The question was at which number of layers ZrS2 (CdI2 type) would have an ionisation energy of 6.899 eV, to within 0.004 eV. Calculations with HSE06@PBE in GPAW were used to answer it. The crystal structures used here had been relaxed beforehand with PBE+D3(BJ). Because runs were possible at 1, 2, 3 and 5 layers only, the search was restricted to this set of settings.

The search began at 1 layer, with a result of 6.936 eV. The value from the first run was too high, and that run had been made at one end of the range of settings. This left only settings on one side, and of these 3 layers was run next, giving 6.899 eV. As this was close enough to 6.899 eV, the search was finished.